# Which of the crystals that contain magnesium meets a set effective electron mass

The goal is an effective electron mass of 0.176 mₑ, within 0.020 mₑ, among 13 crystals that contain magnesium. Each candidate is calculated in turn, using PBE in VASP.

Below, each candidate is listed with its minimum direct gap from earlier calculations.

```
candidate    structure  minimum direct gap (eV)
Mg2ZnHgO4         Amm2                     0.68
MgZn2WO6          I4/m                     1.65
Mg2SiSn2O8        C2/m                     2.44
Mg3Zn2Be3S8       C2/m                     1.85
MgCO3             R-3c                     5.61
Ba2Li2Mg2O5      P-3m1                     1.99
Mg8Te3Se2S3         Pm                     1.72
Mg2Cd3Te4Se         Cm                     1.09
Mg6Te5S             Cm                     1.99
Mg5Te3Se2           Cm                     2.03
Mg4PdO6           R-3c                     1.97
Mg5ZnO6           P2/m                     3.56
CaMgZnN2          P2/c                     1.27
```

Guiding the search is a trend seen earlier in crystals that contain magnesium, whose members with a larger minimum direct gap mostly show a larger effective electron mass.

First up is MgCO3: 1.168 mₑ. Above target, so we choose a smaller minimum direct gap. CaMgZnN2 (1.27 eV) gives 0.178 mₑ. With this result, the crystal that was looked for is found after two runs.